**Search for the share of Ge replaced by Tl that sets the maximum gap near the Fermi level of GeSe (sheet)**

This section searches for the share of Ge replaced by Tl that gives GeSe (sheet) a maximum gap near the Fermi level of 0.32 eV, with a tolerance of 0.03 eV. All runs use PBEsol, as implemented in GPAW. Calculations are available only at 0, 5.56, 12.5 and 25 %.

We start at 12.5 %, which gives 0.53 eV. The value is above the target. Since a single run gives no direction, a second run follows at 5.56 %, with 0.73 eV. A straight line through the two latest runs meets the target at roughly 19.8 %. The next run is therefore at 25 %, the nearest available setting, giving 0.34 eV. This meets the target of 0.32 eV within the tolerance, and no further runs are needed.